### Finding the pressure that gives TiSi2 (Fddd) the wanted Drude plasma energy

Goal: the pressure that brings the Drude plasma energy of TiSi2 (Fddd) to 5.401 eV, within 0.005 eV. Each run is a calculation with r2SCAN in the unnamed plane-wave code. The calculations can be set up at 0, 2, 4 and 6 GPa, and at no other settings.

The run at 0 GPa comes out at 5.335 eV.

The value from the first run, taken at an end of the range, was too low. The settings left to try all lie on the same side of it. Of these, 4 GPa is next, with a result of 5.404 eV. This meets the target of 5.401 eV within the tolerance, which ends the search.